The question was at which biaxial strain in the (0001) plane the mean nearest-neighbour distance of AlGaInN3 (P3m1) reaches 1.964 Å, within 0.001 Å. We answered it with PBE calculations in Quantum ESPRESSO 7.5. Runs were only possible at -2.25, -1.5, -0.75 and 0 %.

The search began at -2.25 %. The result was 1.953 Å.

Because stretching a crystal usually moves its atoms apart and the last result was too low, the next setting followed directly: -0.75 %. Its run gave 1.964 Å. This was within the tolerance, so the search ended after two runs.